The aim of this part was to find the biaxial strain in the (001) plane at which the density of TiCrCN (Pmmm) reached 5.490 g/cm³, within 0.020 g/cm³. To answer this, calculations were run with PET-OMat-S in UPET 0.3.1. For this question, the available settings were -1.2, 0, +1.2 and +2.4 %, and each run used one of these values.

A first run was made at -1.2 %. It gave 5.611 g/cm³.
At this point the value was too high. From physics, stretching a crystal usually lowers its density. Following this, 0 % was run next and gave 5.493 g/cm³.
As this was close enough to 5.490 g/cm³, the search was finished.